At which biaxial strain in the (0001) plane does the volume per atom of Ge2SnSe3 (P-3m1) come to 23.287 Å³, within 0.040 Å³? This is answered with calculations in the unnamed plane-wave code, using PBEsol. We can run calculations at the following settings only: 0, +1, +2 and +3 %.

At 0 %, the first run gives 23.047 Å³.

At this point the value is too low. The relevant fact is that stretching a crystal usually gives it more volume. This points to +1 % as the next setting. The run gives 23.297 Å³. The result falls inside the tolerance. The search is complete.